The question here is which of 16 crystals of two elements has a minimum direct gap of 1.9 eV, within 0.2 eV. The minimum direct gap is calculated one candidate at a time with PBEsol in PySCF. For the relaxation of the crystal structures, LDA was used, a different method from the one behind these values. Before the search starts, the mean atomic mass of each candidate is known. The values are given below.

| candidate | mean atomic mass (u) |
|---|---|
| HfO2 (fluorite) | 70.2 |
| CdTe (wurtzite) | 120.0 |
| CdSe (wurtzite) | 95.7 |
| K3P (P6_3/mmc) | 37.1 |
| HfO2 (P2_1/c) | 70.2 |
| CO2 (Fd-3m) | 14.7 |
| TiO2 (Fd-3m) | 26.6 |
| GeO2 (Fd-3m) | 34.9 |
| SrS (rock salt) | 59.8 |
| SiO2 (Fd-3m) | 20.0 |
| AlN (wurtzite) | 20.5 |
| Si3N4 (Fd-3m) | 20.0 |
| SnO2 (Fd-3m) | 50.2 |
| Al2O3 (R-3c) | 20.4 |
| SnC (P6_3mc) | 65.4 |
| Ge3N4 (Fd-3m) | 39.1 |

For crystals of two elements, previous calculations suggest that a higher mean atomic mass usually goes together with a smaller value of the minimum direct gap. The search made use of this trend.

1. The search starts with CO2, which gives 4.7 eV.
2. Since the result is above the target, a crystal with a higher mean atomic mass is chosen next. This is SnC, whose mean atomic mass is 65.4 u, and it gives 2.0 eV.

This result is close enough to the target of 1.9 eV, so the search ends with this crystal after two runs.